## Crystals that contain hydrogen selected by density

This section identifies which of 11 crystals that contain hydrogen has a density of 5.3 g/cm³, within 0.2 g/cm³. The density is calculated for one candidate at a time with WC in GPAW 26.7.0. The mean atomic mass of each candidate is already known and is listed below.

| candidate | mean atomic mass (u) |
|---|---|
| SrPH (R3m) | 39.87 |
| BaNaPdH3 (P6_3/mmc) | 44.96 |
| ScH2 (fluorite) | 15.66 |
| Ba2NaLiPd2H6 (P-3m1) | 43.62 |
| LiH (rock salt) | 3.97 |
| VH (rock salt) | 25.98 |
| KPH2SO3 (Cm) | 19.02 |
| KPTeH2O3 (Cm) | 30.96 |
| LuH2 (fluorite) | 59.00 |
| CoH (rock salt) | 29.97 |
| LaH2F (P6/mmm) | 39.98 |

Among crystals that contain hydrogen, a higher mean atomic mass has in earlier results mostly gone together with a higher density, and the selection follows this relation. The first candidate is KPH2SO3, with a density of 2.2 g/cm³. The value lies below the target. The search therefore moves to LaH2F, with a higher mean atomic mass of 39.98 u, and obtains 3.9 g/cm³. By a linear estimate, the target corresponds to a mean atomic mass of about 57.24 u. LuH2, whose mean atomic mass of 59.00 u is nearest among the remaining candidates, yields 9.7 g/cm³. Following a straight line through the two most recent results leads to a mean atomic mass near 44.57 u. The next candidate is therefore BaNaPdH3, at 44.96 u, giving 4.7 g/cm³. The search ended without a match. The results so far and the rule that guided the search place the wanted crystal at a mean atomic mass between 44.96 u and 59.00 u, but none of the untried candidates lies in that range. The closest result was that of BaNaPdH3, at 4.7 g/cm³.